Finding a chosen refractive index among crystals that contain fluorine

The target is a refractive index of 1.65, within 0.01. There are 10 crystals that contain fluorine to choose from. Candidates are calculated one by one, using PBEsol in the unnamed plane-wave code.

Earlier calculations give the minimum direct gap of each candidate. The table lists them.

| candidate | structure | minimum direct gap (eV) |
|---|---|---|
| ThNa2F6 | P-62m | 6.728 |
| CaF2 | fluorite | 7.509 |
| GeF2 | Pnma | 3.955 |
| RbAsF6 | R-3 | 5.401 |
| PbClF | P4/nmm | 3.354 |
| RbF | rock salt | 5.745 |
| CsBe2BO3F2 | R32 | 6.073 |
| SnF3 | Fm-3m | 3.279 |
| CsCdF3 | cubic perovskite | 4.415 |
| SrMg2F6 | P-3m1 | 6.383 |

The choice is guided by earlier results. In crystals that contain fluorine, the minimum direct gap and the refractive index mostly move in opposite directions. A larger minimum direct gap points to a lower refractive index. The search begins with SrMg2F6. The refractive index is 1.50. The result is below the target. A crystal with a smaller minimum direct gap is needed. RbAsF6 has a minimum direct gap of 5.401 eV, and it gives 1.42. This step went the wrong way. RbAsF6 was chosen for its minimum direct gap, but the result moved away. The minimum direct gap alone does not decide. The search continues. Since the result is too low, I moved to a crystal with a smaller minimum direct gap, namely GeF2 (3.955 eV), which gives 1.78. A linear estimate from the last two results gives a minimum direct gap of about 4.477 eV. CsCdF3 is nearest among those left. Its minimum direct gap is 4.415 eV, and it gives 1.65. This is the crystal we were looking for.